Problem: at which strain along [0001] under uniaxial stress does the mean nearest-neighbour distance of CoCu2Pd3Sn6 (P-3m1) reach 2.6204 Å, within 0.0010 Å? Calculations with r2SCAN in the unnamed code answer this. At settings other than -3, -2, -1 and 0 %, no runs are possible.

Starting at 0 %, the result is 2.6296 Å. Known from physics: stretching a crystal usually moves its atoms apart. With the current value too high, the search moves to -2 % and obtains 2.6107 Å. From the last two runs, a linear estimate gives about -1.0 %. Of the settings available, -1 % is nearest: 2.6206 Å. This is within the tolerance, so the search ends here.